The aim was to find the pressure at which the minimum direct gap of AlPO4 (P3_121) reached 7.143 eV, within 0.040 eV. Calculations with r2SCAN in VASP were used. The geometries came from an earlier relaxation with PBEsol. Runs were possible only at 0, 5, 10 and 15 GPa.

Run 1 was made at 0 GPa and gave 6.409 eV. Run 1, at the end of the range, fell short of the target. The search therefore continued on the one remaining side with 5 GPa, which gave 6.794 eV.

A straight line through the two latest runs gave about 9.5 GPa for the target, so the next run was at 10 GPa, the closest available. It gave 6.981 eV. A linear estimate from the last two runs put the target near 14.3 GPa. The run at 15 GPa, the closest setting available, gave 7.147 eV. That met the target of 7.143 eV within the tolerance, which closed the search.